# Search over biaxial strain in its plane for a wanted film height of CrWSn2S8 (single layer)

The question was at which biaxial strain in its plane the film height of CrWSn2S8 (single layer) reaches 8.99 Å, within 0.01 Å. It was answered by calculations with PET-OMat-S in UPET. The answer has to be looked for among 0, +1.5, +3 and +4.5 %, since runs are possible at these settings only.

The search was started at 0 %, where 9.21 Å was obtained. Since the first run already used an extreme setting and its value came out too high, the search could only continue in one direction. The next run was made at +1.5 %, which gave 9.14 Å. A straight line through the last two runs reaches the target at about +4.7 %. The nearest available setting, +4.5 %, was run next and gave 8.99 Å. With this result the target of 8.99 Å is reached within the tolerance, and the search was ended after three runs.